We used Quantum ESPRESSO with PBEsol to work out which pressure gave Hf3TiO8 (Pmmm) a lattice parameter a of 3.5264 Å, allowing 0.0010 Å either way. Only the settings 0, 1.5, 3 and 4.5 GPa are admissible for the calculations.

At 0 GPa, the starting point, the calculation gave 3.5335 Å. Since pressure usually shortens the lattice parameters, and our value was too high, we went to 3 GPa next. It came out at 3.5204 Å.

Joining the last two results with a straight line pointed to about 1.6 GPa for the target. The run at 1.5 GPa, the nearest available setting, gave 3.5269 Å. This was close enough to 3.5264 Å, so no further runs were needed.